**Sc2Ge2Te5 (P-3m1): biaxial strain in the (10-10) plane required for a target minimum direct gap**

At what biaxial strain in the (10-10) plane does the minimum direct gap of Sc2Ge2Te5 (P-3m1) come to 1.06 eV, within 0.01 eV? This is settled by calculations with HSE06 in VASP 6.6.1. All structures used here had previously been relaxed with rev-vdW-DF2. Calculations are available only at -1.6, -0.8, 0, +0.8 and +1.6 %.

The search starts at −1.6 %, which gives 0.87 eV. The first run, at the extreme end of the available settings, gives a value below the target, so only the settings on one side remain. The next is 0 %, which gives 1.06 eV. With this value inside the tolerance, no further runs are needed.